# A target density among crystals of space group Pmmm that contain iridium

Here the search runs over 9 crystals of space group Pmmm that contain iridium, seeking a density of 7.659 g/cm³ within 0.300 g/cm³. We compute one candidate at a time, with PBE in GPAW.

As a guide, the following table lists the mean atomic mass of each candidate, which is known beforehand.

<table>
<tr><th>candidate</th><th>mean atomic mass (u)</th></tr>
<tr><td>NiIrW2</td><td>154.6</td></tr>
<tr><td>IrWO4</td><td>73.3</td></tr>
<tr><td>Ni2AuIr</td><td>126.6</td></tr>
<tr><td>Mn2CuIr</td><td>91.4</td></tr>
<tr><td>NbCoNiIr</td><td>100.7</td></tr>
<tr><td>Al4NiCu2Ir</td><td>60.7</td></tr>
<tr><td>Sc4AlInIr2</td><td>88.3</td></tr>
<tr><td>Al7Co4Ir</td><td>51.4</td></tr>
<tr><td>TiAlCoIr</td><td>81.5</td></tr>
</table>

Earlier results for crystals of space group Pmmm that contain iridium show that those with a higher mean atomic mass mostly have a higher density. This guides the choice of the next candidate.

1. We calculate NiIrW2 first and obtain 17.903 g/cm³.
2. Too high. The next candidate, IrWO4, has a lower mean atomic mass (73.3 u) and gives 10.838 g/cm³.
3. To bring the value down, we pick Al7Co4Ir, whose mean atomic mass of 51.4 u is lower. This yields 5.684 g/cm³.
4. From a straight line through the last two results, the target should lie at a mean atomic mass of about 59.8 u. Among the remaining crystals, Al4NiCu2Ir is closest with 60.7 u. Its result is 7.627 g/cm³.

That matches 7.659 g/cm³ within the tolerance, so this crystal is the one sought, found after four runs.